# Finding the biaxial strain in the (0001) plane that gives HfSeS (P3m1) a chosen minimum direct gap

For HfSeS (P3m1), we search for the biaxial strain in the (0001) plane that gives a minimum direct gap of 1.46 eV within 0.01 eV. The calculations use PBE+D3(BJ) in VASP 6.6.1. Calculations are possible at -1, -0.5, 0, +0.5 and +1 % and at no intermediate or further settings.

The first run, at 0 %, gives 1.57 eV. To find the direction from a value that is too high, we add a run at +1 %, which yields 1.60 eV.

The last step goes the wrong way, so we turn to -1 %, on the other side, and obtain 1.46 eV. With this value inside the tolerance, no further run is needed.